### Crystals of space group C2 screened by longitudinal speed of sound

The question was which of 10 crystals of space group C2 had a longitudinal speed of sound of 7.75 km/s, within 0.20 km/s. It was answered by SevenNet-l3i5 calculations in SevenNet, one candidate after another.

Earlier calculations had already given the mean nearest-neighbour distance for every candidate, as shown in the following table.

```
candidate    mean nearest-neighbour distance (Å)
HfNbCN                                    2.2245
LaYTa2O8                                  1.9895
ScAlSi2O7                                 1.7048
YScTa2O8                                  1.9670
ScGaSi2O7                                 1.7136
Sc2TaNbO8                                 1.9521
Ga2In3As5                                 2.5527
AlGa3Ag4Se8                               2.5029
ScInSi2O7                                 1.7282
PtSn3Se2S6                                2.5239
```

The choice of the next candidate was guided by earlier results for crystals of space group C2: in these, a larger mean nearest-neighbour distance was mostly found together with a lower longitudinal speed of sound.

The search started from PtSn3Se2S6, which gave 3.35 km/s.

Being too low, this pointed to a crystal with a smaller mean nearest-neighbour distance. The choice was ScInSi2O7, with 1.7282 Å, and it gave 7.64 km/s.

This was the crystal that had been looked for, and the search ended after two runs.